# A target volume per atom among crystals of space group Amm2 that contain oxygen

Which of these 8 crystals of space group Amm2 that contain oxygen reaches a volume per atom of 11.7 Å³? A miss of up to 0.1 Å³ is allowed. We compute the volume per atom of one candidate after another, using r2SCAN in the unnamed plane-wave code. For each candidate we already have the mean atomic mass:

<table>
<tr><th>candidate</th><th>mean atomic mass (u)</th></tr>
<tr><td>NaLuTi2O6</td><td>38.97</td></tr>
<tr><td>Zn7CuO8</td><td>40.57</td></tr>
<tr><td>Sr2HfTiO6</td><td>49.76</td></tr>
<tr><td>IrWO5</td><td>65.15</td></tr>
<tr><td>RbLuTi2O6</td><td>45.22</td></tr>
<tr><td>Ta3VO10</td><td>53.84</td></tr>
<tr><td>KLuTi2O6</td><td>40.58</td></tr>
<tr><td>BaCaZr2O6</td><td>45.59</td></tr>
</table>

For crystals of space group Amm2 that contain oxygen, earlier results link mean atomic mass and volume per atom. Where the mean atomic mass is higher, the volume per atom is mostly larger too. That steers the search.

Our first choice is Ta3VO10. The calculation gives 16.2 Å³. That is too high. So we pick a crystal with a lower mean atomic mass: NaLuTi2O6, whose mean atomic mass is 38.97 u. It gives 11.5 Å³. Drawing a straight line through the last two results suggests a mean atomic mass of about 39.60 u. Next is Zn7CuO8, which comes nearest with 40.57 u. It returns 11.7 Å³. This crystal meets the target of 11.7 Å³. The search is complete.